The study seeks the biaxial strain in the (001) plane at which Ni3RuSiGe3 (Pm) has a volume per atom of 13.91 Å³, within 0.03 Å³. We run PBE in VASP to find it. Runs are available at -2.4, -1.2, 0, +1.2 and +2.4 % and at no other setting.

The search begins at 0 %, which gives 13.73 Å³. The value so far is too low. Since stretching a crystal usually gives it more volume, the search moves to +2.4 %, which gives 14.09 Å³. A straight line through the last two runs reaches the target at about +1.2 %. The nearest available setting, +1.2 %, gives 13.91 Å³. The value is close enough to the target, so the search concludes after three runs.